Adjustment of pressure toward a set volume per atom for K2TiMoO6 (P4/mmm)

The target was a volume per atom of 12.05 Å³ for K2TiMoO6 (P4/mmm), within 0.06 Å³, reached by varying the pressure. The calculations used PBE in SIESTA. Runs were possible only at 0, 5, 10, 15 and 20 GPa.

Run 1 was made at 20 GPa and gave 11.21 Å³. It is known that pressure lowers the volume per atom. Because the current value was too low, 10 GPa was chosen next. It gave 11.71 Å³. A linear estimate from the last two runs put the target near 3.2 GPa. The run at 5 GPa, the closest setting available, gave 12.01 Å³. The result fell inside the tolerance, so no further runs were made. The search took three runs.